We have 9 films that contain arsenic and want one with an ionisation energy of 5.62 eV, give or take 0.02 eV. Each candidate gets its own PBE calculation in GPAW 26.7.0.

Earlier work has calculated the band gap for all candidates. The table lists them.

```
candidate        crystal structure    film  band gap (eV)
AlGaInAs3(100)                Imm2   4.2 Å            1.4
Ga2InAs3(11-20)               P3m1   6.3 Å            0.4
AlIn4As5(010)                   Cm   8.6 Å            1.0
GaAlAs2(11-20)                P3m1   4.0 Å            1.9
In4SbAsP2(010)                  Cm   6.6 Å            0.6
NaAlAsI(110)                  Fmmm  14.7 Å            0.6
GaB2As3(100)                  Imm2   3.6 Å            1.4
Na3AsSe4(100)              P-42_1c  11.1 Å            0.9
Al4As3P(010)                    Cm   8.0 Å            1.2
```

Earlier results for films that contain arsenic show that those with a larger band gap mostly have a higher ionisation energy as well. This trend guides the choice of candidates.

The first candidate is Ga2InAs3(11-20), and its ionisation energy comes out at 5.00 eV.

To raise the value, we try Al4As3P(010), with a band gap of 1.2 eV, which is larger. It returns 5.46 eV.

The result falls short. The next candidate, GaB2As3(100), has a larger band gap of 1.4 eV and yields 5.26 eV.

GaB2As3(100) goes the wrong way, which shows that the band gap alone does not decide the outcome. We carry on. To raise the value, we try GaAlAs2(11-20), with a band gap of 1.9 eV, which is larger. It returns 5.61 eV.

GaAlAs2(11-20) gives 5.61 eV, close enough to 5.62 eV, so we stop here.